The aim of this search is to find the strain along [0001] under uniaxial stress at which the minimum direct gap of Al2GaAs2P (P3m1) reaches 1.91 eV, within 0.01 eV. Each setting is checked by a calculation with G0W0@PBE in ABINIT. Structural relaxation was carried out earlier with PBE, and the relaxed structures served as input for these calculations. Runs are possible only at the following settings: -1.5, -0.75, 0, +0.75 and +1.5 %.

Starting at 0 %, the workflow obtains 1.86 eV. As the result is too low and the direction of change is not yet known, the workflow tries +1.5 % next and obtains 1.76 eV. Drawing a straight line through the two most recent results puts the target near -0.75 %, so the next run uses the closest available setting, -0.75 %, and obtains 1.89 eV. The direction of the last step was right but its size was too small, so -1.5 % is tried next and gives 1.91 eV. With this, the target of 1.91 eV is met within the tolerance, and no further runs are needed.